## The electronic permittivity across crystals with the cubic perovskite structure and the search for a match

The question here is which of 13 crystals with the cubic perovskite structure has an electronic permittivity of 4.97 to within 0.20. We calculate the electronic permittivity candidate by candidate with PBEsol, using VASP.

We start from the minimum direct gap values of the candidates, which earlier calculations have already provided.

| candidate | minimum direct gap (eV) |
|---|---|
| BaLiH3 | 2.500 |
| CsTaO3 | 1.782 |
| KMgF3 | 7.455 |
| SrHfO3 | 3.970 |
| LuGaO3 | 3.774 |
| CsHgF3 | 2.604 |
| CsSrH3 | 2.520 |
| AlBiO3 | 1.907 |
| CsMgF3 | 6.879 |
| KNbO3 | 2.166 |
| BaNaF3 | 6.091 |
| LiSrH3 | 2.649 |
| LiCdF3 | 4.386 |

For crystals with the cubic perovskite structure, earlier results indicate that the electronic permittivity is mostly lower where the minimum direct gap is larger. We rely on this when choosing candidates. The search starts with KNbO3, which gives 6.53. This is too high, so we turn to a crystal with a larger minimum direct gap: LuGaO3, whose minimum direct gap is 3.774 eV. It gives 5.02. This is within the tolerance of the target value, so this crystal is the one we were looking for, found after two runs.